This section looks for a crystal among 14 crystals that contain lithium whose formation energy is -1.0824 eV/atom, within 0.0400 eV/atom. Candidates are calculated one after another with LDA in GPAW 26.7.0. The table below lists the mean nearest-neighbour distance of each candidate, taken from earlier calculations.

| candidate | mean nearest-neighbour distance (Å) |
|---|---|
| Li4Zn4PN3 (P-43m) | 2.1515 |
| LiAlS2 (R-3m) | 2.4406 |
| NaSrLiGeS4 (I-4) | 2.3980 |
| LiAlBr4 (Cmmm) | 2.4797 |
| NaLiAg2Se2 (P4mm) | 2.7313 |
| LiO (zinc blende) | 1.8813 |
| Li2AgBi (Heusler) | 2.8201 |
| LiMgRhSn (F-43m) | 2.7210 |
| Li2AuBi (Heusler) | 2.8037 |
| LiZn (CsCl type) | 2.5806 |
| LiAlSe2 (R-3m) | 2.5793 |
| LiPb (CsCl type) | 3.0012 |
| LiAlTe2 (R-3m) | 2.8074 |
| CaLiP (P-62m) | 2.7086 |

Among crystals that contain lithium, a larger mean nearest-neighbour distance has mostly gone with a higher formation energy in earlier results, and the search uses this as a guide.

For NaLiAg2Se2, the first candidate, the result is -0.5995 eV/atom. With the result too high, NaSrLiGeS4 follows, having a smaller mean nearest-neighbour distance of 2.3980 Å. It gives -1.3242 eV/atom. Drawing a straight line through the last two points, the target lies near a mean nearest-neighbour distance of 2.5092 Å. The closest candidate left is LiAlBr4, at 2.4797 Å, with a result of -1.5161 eV/atom. This does not fit the rule of thumb: the result for LiAlBr4 is further from the target, showing that mean nearest-neighbour distance alone does not settle it. The search continues. With the result too low, LiMgRhSn follows, having a larger mean nearest-neighbour distance of 2.7210 Å. It gives -0.5701 eV/atom. By a linear estimate from the last two results, the target corresponds to a mean nearest-neighbour distance of about 2.5903 Å. Among those left, LiZn is nearest with 2.5806 Å. It gives -0.1291 eV/atom. Contrary to the rule of thumb, LiZn took the value further from the target. Clearly mean nearest-neighbour distance does not decide everything, and the search continues. Since the value is above the target, a candidate with a smaller mean nearest-neighbour distance is chosen: LiAlSe2, at 2.5793 Å. Its result is -1.0645 eV/atom. The search ends here, since this crystal meets the target of -1.0824 eV/atom.